Which of 12 crystals that contain indium has a band gap of 1.259 eV, within 0.050 eV? To find out, we calculate the band gap of one candidate after another with PBE+D3(BJ) in PySCF. The geometries were taken from an earlier relaxation with PBE.

The mean atomic mass of each candidate is already known and is listed in the following table.

| candidate | structure | mean atomic mass (u) |
|---|---|---|
| AlIn3Sb4 | Pmm2 | 107 |
| AlInP2 | P3m1 | 51 |
| InAs | zinc blende | 95 |
| AlGa2InP4 | P-42m | 51 |
| InN | wurtzite | 64 |
| AlIn3As4 | Pmm2 | 84 |
| In2CdSe4 | I-42m | 94 |
| AlGaInB3P3N3 | P3 | 32 |
| AlIn3P4 | Pmm2 | 62 |
| AlGaInP3 | P3m1 | 51 |
| InTlP2 | R3m | 95 |
| AlGaInN3 | P3m1 | 42 |

Among crystals that contain indium, a higher mean atomic mass has mostly gone together with a smaller band gap in earlier results. The search uses this as a guide. We start with AlIn3Sb4, which gives 0.000 eV. This is too low, so a crystal with a lower mean atomic mass is next: AlInP2, whose mean atomic mass is 51 u. It gives 1.275 eV. This is the crystal that was looked for, so the search ends here.